**Films with (10-10) faces screened by ionisation energy**

We have 17 films with (10-10) faces to choose from. We want one with an ionisation energy of 6.06 eV, give or take 0.10 eV. Each candidate is calculated in turn with PBEsol in GPAW.

Here is the band gap of each candidate, as found in earlier calculations.

| candidate | crystal structure | film | band gap (eV) |
|---|---|---|---|
| CsRbCl2(10-10) | P-3m1 | 12.0 Å | 4.5 |
| ZnS(10-10) | – | 10 Å, S at the surface | 2.3 |
| HgS(10-10) | P3_221 | 11.9 Å | 1.5 |
| InAs(10-10) | wurtzite | 7.4 Å | 0.8 |
| NaS(10-10) | P-62m | 4.4 Å | 1.0 |
| Pb3SeS2(10-10) | P-3m1 | 3.7 Å | 0.7 |
| LiAgCl2(10-10) | R-3m | 4.3 Å | 1.5 |
| KTlCl2(10-10) | P-3m1 | 15.0 Å | 3.6 |
| Cs2ScCoBr6(10-10) | P-3m1 | 13.1 Å | 0.9 |
| Sr2MgH6(10-10) | P-3m1 | 18.7 Å | 1.7 |
| GeSn(10-10) | P-3m1 | 3.7 Å, H-capped | 0.4 |
| ZnTe(10-10) | wurtzite | 11.1 Å | 1.7 |
| Sc2GaN3(10-10) | P-3m1 | 10.8 Å | 1.1 |
| BP(10-10) | wurtzite | 11.0 Å | 0.5 |
| SiGe(10-10) | wurtzite | 6.8 Å, H-capped | 1.0 |
| LiSbTe2(10-10) | P-3m1 | 14.8 Å | 0.8 |
| Ge(10-10) | P6_3/mmc | 13.8 Å, H-capped | 0.4 |

To choose, we use what earlier results show for films with (10-10) faces. Those with a larger band gap mostly have a higher ionisation energy as well.

First candidate: Pb3SeS2(10-10). Its ionisation energy is 4.37 eV. The result is too low. We move to a larger band gap and take ZnS(10-10) (2.3 eV). It gives 5.96 eV. The search is over after two runs: this crystal is the one we were looking for.